The aim is to find the pressure at which the lattice parameter a of AlAgS2 (I-42d) reaches 5.699 Å, within 0.003 Å. Calculations with r2SCAN in VASP are used to answer this. Only the settings 0, 1, 2 and 3 GPa were available for the runs.

A first calculation at 3 GPa returns 5.661 Å. At this point the result is too low. It is known that pressure usually shortens the lattice parameters. This points the search toward 2 GPa, where the value is 5.680 Å. A linear estimate from the last two results places the target near 1.0 GPa, so the next run is at 1 GPa, the closest available setting. It yields 5.700 Å. The value is close enough to the target, and the search ends after three runs.

For reference, the runs described so far are listed below in the order of calculation.

| pressure (GPa) | a (Å) |
|---|---|
| 3 | 5.661 |
| 2 | 5.680 |
| 1 | 5.700 |